**How to set the biaxial strain in the (11-20) plane so that VPbS2 (P6_3/mmc) reaches a chosen volume per atom**

To find the biaxial strain in the (11-20) plane that brings the volume per atom of VPbS2 (P6_3/mmc) to 19.609 Å³ (within 0.050 Å³), I ran a series of PET-MAD-S 1.6 calculations with UPET. The choice is limited to -3, -2, -1 and 0 %, so any answer has to be one of those.

A first calculation at 0 % comes out at 20.237 Å³. At this point the result is too high. The physics helps here: stretching a crystal usually gives it more volume. So -1 % is the sensible next step, and it returns 19.928 Å³. A linear estimate from the last two runs says about -2.0 %. So the next run is at -2 %, the nearest available, giving 19.619 Å³. That is within the tolerance, so the search stops here.